The question is which of 15 crystals of space group R-3c that contain oxygen reaches a mean nearest-neighbour distance of 1.6843 Å, within 0.0200 Å. We answer it by calculating one candidate after the other with LDA in GPAW. For every candidate the mean atomic mass is known beforehand, and we list it below.

```
candidate,mean atomic mass (u)
YAlO3,32.8
MgSiO3,20.1
Ga2O3,37.5
YCoO3,39.2
In2O3,55.5
MgCO3,16.9
CaCO3,20.0
Fe2O3,31.9
LaCoO3,49.2
AlBiO3,56.8
GaBO3,25.7
TaAgO3,67.4
MgGeO3,29.0
Al2O3,20.4
AlInO3,38.0
```

We let earlier results for crystals of space group R-3c that contain oxygen guide the choice. In those, a higher mean atomic mass mostly came with a larger mean nearest-neighbour distance. The first candidate is TaAgO3, and its mean nearest-neighbour distance comes out as 2.0415 Å. Too high, then, and so the next candidate should have a lower mean atomic mass. We take YCoO3 (39.2 u) and find 1.9410 Å. This is too high, so we turn to a crystal with a lower mean atomic mass: Al2O3, whose mean atomic mass is 20.4 u. It gives 1.8511 Å. The value lies above the target. Moving to a lower mean atomic mass, we calculate MgCO3, whose mean atomic mass is 16.9 u, and get 1.4395 Å. Joining the last two results by a straight line, we expect the target at a mean atomic mass near 19.0 u. The closest remaining candidate is CaCO3 (20.0 u), which gives 1.4892 Å. Too low, then, and so the next candidate should have a higher mean atomic mass. We take MgSiO3 (20.1 u) and find 1.6843 Å. This crystal meets the requirement, which completes the search.